Determination of the strain along [1-100] under uniaxial stress at which NbSbTe4 (P-6m2) attains a prescribed volume per atom

At which strain along [1-100] under uniaxial stress does the volume per atom of NbSbTe4 (P-6m2) come to 27.79 Å³, within 0.02 Å³? Calculations with PBE+D3(BJ), carried out in the unnamed code, are used to answer this. Calculations can be carried out only at the following settings: -1.2, 0, +1.2 and +2.4 %.

The search begins at 0 %, where the result is 27.71 Å³.

With the value too low, the choice of the next setting follows from physics: stretching a crystal usually gives it more volume. The run at +1.2 % gives 27.80 Å³. This result is acceptable within the tolerance, which ends the search.